We seek, among 9 crystals of space group R-3 that contain tellurium, a crystal whose formation energy is -0.358 eV/atom to within 0.080 eV/atom. Each candidate is calculated in turn using r2SCAN in VASP 6.6.1.

The candidates and their known mean atomic masses:

| candidate | mean atomic mass (u) |
|---|---|
| HfTeH2O6 | 40.41 |
| Ca3MgTe8 | 97.11 |
| TiTeH2O6 | 27.35 |
| TlMo6Te8 | 120.06 |
| Pd2Te3 | 119.13 |
| Mn3TeO6 | 38.84 |
| Mg6TeSeO12 | 27.22 |
| ZrTeH2O6 | 31.68 |
| Mg6WTeO12 | 32.46 |

The choice is guided by a trend seen in earlier results for crystals of space group R-3 that contain tellurium: a higher mean atomic mass mostly comes with a higher formation energy. The first run concerns Mg6TeSeO12 and gives -2.283 eV/atom. The result is below target, so a higher mean atomic mass is called for. TlMo6Te8 has 120.06 u and comes out at -0.298 eV/atom. This crystal is the one sought, and the search ends.